# Screening crystals that contain strontium by maximum zone-centre phonon frequency without LO shift

We searched 11 crystals that contain strontium for one with a maximum zone-centre phonon frequency without LO shift of 316.3 cm⁻¹, within 30.0 cm⁻¹, computing the maximum zone-centre phonon frequency without LO shift of each candidate in turn with PBEsol in Quantum ESPRESSO 7.5.

The mean atomic mass, already known for every candidate, is listed below.

| candidate | structure | mean atomic mass (u) |
|---|---|---|
| SrCa2P2 | P-3m1 | 46 |
| SrWSe4 | I4_1/a | 98 |
| SrHg | CsCl type | 144 |
| SrCa | P4/mmm | 64 |
| Sr2CaF6 | Immm | 37 |
| KSrZrNbO6 | F-43m | 41 |
| SrCu2Si2 | I4/mmm | 54 |
| SrTi2SnO6 | Amm2 | 40 |
| SrHfS3 | cubic perovskite | 72 |
| Sr2ScTaO6 | P4/mmm | 50 |
| Sr2TiO4 | I4/mmm | 41 |

Among crystals that contain strontium, a higher mean atomic mass has mostly gone with a lower maximum zone-centre phonon frequency without LO shift in earlier results, and this guides which candidate to try.

The search began with SrHg, with a result of 90.0 cm⁻¹.

As this falls short of the target, we moved to SrWSe4, a crystal with a lower mean atomic mass (98 u), which gives 314.5 cm⁻¹.

The result falls within the tolerance, so this is the crystal the search was looking for.